Using PBE+D3(BJ) in VASP, we look for the pressure that brings the Fermi velocity of PtSe2 (CdI2 type) to 4.809 ×10⁵ m/s, with a tolerance of 0.010 ×10⁵ m/s. The available settings are limited to 0, 0.5, 1 and 2 GPa.

The first run, at 0 GPa, gives 4.664 ×10⁵ m/s.

The value from the first run, made at one end of the range of settings, is too low. The remaining candidates all lie on one side of it. Taking 0.5 GPa next, we get 4.741 ×10⁵ m/s.

A straight line through the last two runs reaches the target at about 0.94 GPa. The nearest setting available is 1 GPa, which gives 4.810 ×10⁵ m/s.

The result is close enough to the target, so we are done after three runs.